### Searching among crystals that contain iron for a given mean nearest-neighbour distance

The task is to find, among 13 crystals that contain iron, a crystal with a mean nearest-neighbour distance of 2.51 Å, to within 0.02 Å. Each candidate is calculated separately with r2SCAN in VASP 6.6.1.

Each candidate comes with a known mean atomic mass, as listed here.

| candidate | structure | mean atomic mass (u) |
|---|---|---|
| Ta7Fe6 | R-3m | 123 |
| CaFe2As2 | I4/mmm | 60 |
| MnFe2O4 | spinel | 33 |
| MgFeO2 | P4/mmm | 28 |
| Fe7Ru | P-6m2 | 61 |
| FeWO4 | P2/c | 51 |
| FeCo | WC type | 57 |
| NaFeBi2O6 | R3 | 59 |
| BaLa2FeO6 | R-3 | 57 |
| AlFe3C | Pm-3m | 41 |
| FeRu2Sn | Heusler | 94 |
| FeNi2Pt | Pm | 92 |
| BaZrFe2O6 | P4/mmm | 44 |

Among crystals that contain iron, a higher mean atomic mass has mostly gone with a larger mean nearest-neighbour distance in earlier results. This helps us decide which candidate to try.

First in line is BaLa2FeO6. The calculated mean nearest-neighbour distance is 2.08 Å. The result falls short of the target. So we look for a higher mean atomic mass and take FeRu2Sn, with 94 u. Its result is 2.68 Å. Following the straight line through the last two results leads to a mean atomic mass near 84 u. The best match left is FeNi2Pt, at 92 u. Its value is 2.56 Å. That is too high, so next we pick a crystal with a lower mean atomic mass: Fe7Ru, at 61 u. It gives 2.40 Å. No crystal turned up this time. Taken together, the results and the search rule point to a mean atomic mass between 61 u and 92 u. Yet every candidate still untried lies outside that interval. So the search closes here, and the best result remains that of FeNi2Pt, with 2.56 Å.